Density of crystals that contain silicon: search for a target value

Among 14 crystals that contain silicon, one with a density of 2.12 g/cm³, within 0.30 g/cm³, was sought. Each candidate was calculated in turn with PBE in SIESTA 5.4.2. Known values of the mean atomic mass for the candidates were as follows:

```
candidate              mean atomic mass (u)
Ti5Ni3Si8 (Pm)                           40
TiSi2 (Cmcm)                             35
Zr4Ti2NbMoSi8 (Cm)                       55
ZrPt7Si5Ge3 (Pm)                        113
NiPdPt2Si4 (Pm)                          83
ZrSiO4 (P6_3mc)                          31
Si5Ge (Imm2)                             36
Pd2SiGe (P2_1/m)                         78
IrMoSi (half-Heusler)                   105
SiGeSnO6 (P1)                            35
Pd4Pt2SiGe2 (Pm)                        110
ZrHfSi2O8 (I-4m2)                        38
SiSn3Se8 (Immm)                          85
ZrHfCo4Si4 (C2/m)                        62
```

The choice was guided by earlier results for crystals that contain silicon, in which a higher mean atomic mass mostly went with a higher density.

1. Zr4Ti2NbMoSi8 came first and gave a density of 5.52 g/cm³.
2. The value was above the target. A lower mean atomic mass was needed, and ZrSiO4, at 31 u, gave 2.12 g/cm³.

This crystal met the target within the tolerance, so the search ended here.